**Share of In replaced by Al as a control on the formation energy of GaInP2 (Cm)**

Calculations with PET-MAD-S 1.6 in UPET 0.3.1 serve to locate the share of In replaced by Al at which GaInP2 (Cm) reaches a formation energy of -0.46 eV/atom, within 0.01 eV/atom. Only the settings 0, 33.3, 66.7 and 100 % were available for the runs.

The first run, at 0 %, gives -0.43 eV/atom. With the first setting already at the limit of the range and its result too high, every remaining candidate lies on one side. Next in line is 33.3 %, with a result of -0.48 eV/atom. Since the target of -0.46 eV/atom falls between the results for 0 % and 33.3 %, and no setting lies between these two, no run can meet the tolerance. Setting 33.3 % gives the closest value, -0.48 eV/atom. Interpolating linearly, the target would be reached at about 20 %.